# Finding the biaxial strain in the (001) plane that gives Zn5TeS4 (I-4m2) the band gap we want

You wanted to know at which biaxial strain in the (001) plane Zn5TeS4 (I-4m2) has a band gap of 1.28 eV, to within 0.01 eV. I ran PBEsol in SIESTA at several settings to find out. For the setting itself, the options are limited to 0, +0.5, +1 and +1.5 %.

The first run, at +1 %, gave 1.32 eV. Too high, but with only one run I couldn't tell which way to move. A second run at 0 % gave 1.25 eV. A linear estimate from the last two runs gives about +0.43 %. Running at +0.5 %, the nearest setting available, gave 1.28 eV. That was close enough, so the search ended after three runs.